The question addressed here is at which strain along [0001] under uniaxial stress the mean nearest-neighbour distance of NiSb (NiAs type) reaches 2.5455 Å, within 0.0030 Å, and calculations with the unnamed plane-wave code at the PBEsol level are used to answer it. In practice this question can only be addressed at -3, -1.5, 0, +1.5 and +3 %, since these are the only settings at which runs are possible.

The search begins at 0 %, where the result is 2.5640 Å. The result so far was too high, and since stretching a crystal usually moves its atoms apart, the next run used −1.5 %, which gave 2.5450 Å. Since this meets the target of 2.5455 Å within the tolerance, the search ended here, having required two runs in all. An interpolation between the runs places the exact value of 2.5455 Å at about −1.46 %.